Given 12 crystals that contain aluminium, we look for one whose Young's modulus equals 180.39 GPa within 5.00 GPa, calculating candidates one by one with PET-MAD-S 1.6+D3(BJ) in UPET. Earlier calculations give the following values of mean nearest-neighbour distance for the candidates.

| candidate | structure | mean nearest-neighbour distance (Å) |
|---|---|---|
| Al7InAs2P6 | C2 | 2.38 |
| Al4SbAsP2 | Pmm2 | 2.43 |
| Al2B3As3P2 | Cm | 2.10 |
| Al6SbAsP4 | Cm | 2.39 |
| AlIn2AsP2 | Cm | 2.45 |
| AlGa2As3 | P3m1 | 2.44 |
| ScAlB2N4 | Pm | 1.64 |
| Y2AlGa2InN6 | P1 | 1.99 |
| YAlGaN3 | Cm | 1.96 |
| VAlC2 | R3m | 1.89 |
| Al2GaIn3N6 | Cm | 1.97 |
| Al4SbAs3 | R3m | 2.47 |

Earlier results for crystals that contain aluminium show that those with a larger mean nearest-neighbour distance mostly have a lower Young's modulus. This guides the choice of the next candidate.

A first calculation, for ScAlB2N4, yields a Young's modulus of 275.07 GPa. This result is too high. A crystal with a larger mean nearest-neighbour distance is tried next. That is Al2B3As3P2, with a mean nearest-neighbour distance of 2.10 Å. It gives 183.11 GPa. This crystal is the one sought, and the search ends.